**Share of Pb replaced by Cd and the density of PbSe (rock salt)**

At which share of Pb replaced by Cd does the density of PbSe (rock salt) come to 7.77 g/cm³, within a tolerance of 0.06 g/cm³? This is established through calculations with PBEsol using VASP. The set of permitted settings comprises 0, 25, 50, 75 and 100 % and nothing beyond these.

At 75 %, the first run produces a value of 7.49 g/cm³. This value is too low, and a single run does not indicate in which direction to proceed. A second run is therefore made at 100 %, giving 7.10 g/cm³.

A straight line through the last two runs reaches the target at about 57 %. The nearest available setting is 50 %, which gives 7.79 g/cm³. The target is thereby reached within the tolerance, and the search closes after three runs.